From a pool of 11 crystals that contain molybdenum, one candidate at a time is calculated with r2SCAN+rVV10 in VASP 6.6.1, with the goal of finding a shear modulus of 77 GPa to within 5 GPa. The volume per atom of each candidate, known from earlier calculations, is listed below.

```
candidate  structure  volume per atom (Å³)
MoTeS            R3m                 21.33
WMoTe4         P-6m2                 25.77
W3MoO8         P-6m2                 11.36
Ba2NiMoO6      Fm-3m                 12.90
W3MoS8         P-6m2                 18.12
WMoTe2S2       P-6m2                 21.57
MoS2        P6_3/mmc                 18.05
WMoO4          P-6m2                 11.32
TiMoN2          Imm2                  9.76
W3MoTe8        P-6m2                 25.83
MoB2          P6/mmm                  8.73
```

For crystals that contain molybdenum, earlier data suggest that the shear modulus is mostly lower where the volume per atom is larger, which is used to direct the search.

The search starts with MoS2, yielding 40 GPa.

With the value too low, a smaller volume per atom is sought, and Ba2NiMoO6 (12.90 Å³) is selected. It returns 80 GPa.

The result agrees with 77 GPa within the tolerance, so this crystal is the one sought.